Which of these 15 crystals of space group Cm has a band gap of 1.54 eV, within 0.07 eV? We find out by calculating band gap for one candidate after another with PBE in CP2K 2026.2. The geometries come from an earlier relaxation with PBEsol.

The table below gives the mean atomic mass for all candidates, known in advance.

| candidate | mean atomic mass (u) |
|---|---|
| CaAlTlN2 | 59.89 |
| Ga3InO6 | 42.00 |
| MgZn6CdO8 | 41.06 |
| Si6GeC5 | 25.10 |
| AlB5As2P4 | 29.56 |
| Si2Ge3C | 47.68 |
| SiGe3Sn2 | 80.57 |
| SiGe3 | 61.49 |
| W3Si5Ge | 84.95 |
| Ga8In2Sb5As5 | 88.54 |
| ZrHfMo2N4 | 64.71 |
| HfSi2GeSn2N8 | 46.91 |
| GaIn3As2P2 | 78.25 |
| HfTiN2O | 54.07 |
| YAl4GaN6 | 29.22 |

In crystals of space group Cm, the trend from earlier results is that the band gap is mostly smaller where the mean atomic mass is higher. We'll let that guide the choice.

First up is YAl4GaN6: 2.77 eV. Too high. Next is CaAlTlN2, whose mean atomic mass is higher at 59.89 u, and it gives 1.42 eV. A straight line through the last two results puts the target at a mean atomic mass of about 57.16 u. The closest remaining candidate is HfTiN2O, at 54.07 u, and it gives 1.55 eV. This one meets the target of 1.54 eV within the tolerance, which makes it the crystal we were after.